My aim was a crystal with a mean nearest-neighbour distance of 2.748 Å, within 0.030 Å, chosen from 9 crystals that contain indium. I calculated each candidate's mean nearest-neighbour distance in turn with PET-OMat-S in UPET. Each candidate's mean atomic mass was available before the search:

```
candidate	structure	mean atomic mass (u)
MnInO3	P6_3/mmc	43.55
Sc3InN4	P4/mmm	38.21
Sc2GaIn3N6	Cm	49.01
In2Bi	P6_3/mmc	146.21
In4Cu3	I4/mmm	92.85
ScAl2InN4	Pm	33.72
Sc2AlInN4	Cm	35.97
Ga2InAsN2	P3m1	59.53
In8Sb5As3	Pm	109.51
```

Earlier results offer a useful hint for crystals that contain indium. Those with a higher mean atomic mass mostly also have a larger mean nearest-neighbour distance, so I chose with that in mind. First up is In2Bi, with a mean nearest-neighbour distance of 3.247 Å. The value is too high, so the next candidate has a lower mean atomic mass: In8Sb5As3, at 109.51 u, giving 2.753 Å. That meets the target of 2.748 Å, so this crystal is the one.